On the strain along [001] under uniaxial stress required for a chosen transverse strain in PtSn4 (Ccce)

This study identifies, by calculation, the strain along [001] under uniaxial stress required for the transverse strain of PtSn4 (Ccce) to equal 0.39 % within 0.08 %. All runs use PBEsol as implemented in the unnamed code. The settings considered here are limited to -3, -1.5, +1.5 and +3 %.

Starting at +1.5 %, we obtain -0.39 %. The result to date is too low. It is established that a crystal that is stretched in one direction usually shrinks across it, so the search continues with -3 %, for which a value of 0.98 % is obtained. A linear estimate based on the last two runs places the target near -1.1 %. The closest setting available is -1.5 %, which yields 0.44 %. Agreement with 0.39 % is thus achieved within the tolerance, concluding the search after three runs.